Using r2SCAN in GPAW, we determine the biaxial strain in the (0001) plane at which Al2AsP (R3m) attains a density of 2.944 g/cm³, to within 0.010 g/cm³. We compute this quantity only at 0, +1.5, +3 and +4.5 %.

We start at 0 % and obtain 3.054 g/cm³. Because stretching a crystal usually lowers its density and the present value is too high, we choose +3 % as the next setting. It gives 2.920 g/cm³. We place the next run at +1.5 %, between 0 % and +3 %, whose results bracket the target, and obtain 2.986 g/cm³. The neighbouring settings +1.5 % and +3 % bracket the target of 2.944 g/cm³, yet both results lie outside the tolerance. Setting +3 % comes closest at 2.920 g/cm³. Linear interpolation between the two places the target near +2.5 %.